**Finding the biaxial strain in the (001) plane that gives ZrTa6C7 (C2/m) a target density**

Which biaxial strain in the (001) plane brings the density of ZrTa6C7 (C2/m) to 12.86 g/cm³, give or take 0.02 g/cm³? The answer comes from PET-MAD-S 1.6 calculations in UPET 0.3.1. Results are available for 0, +1, +2 and +3 %, and nowhere in between.

A first calculation at 0 % yields 13.17 g/cm³. It is known that stretching a crystal usually lowers its density. With the current value too high, the next setting is +2 %, and it gives 12.86 g/cm³. Since this lies within the tolerance of the target, no further runs are needed.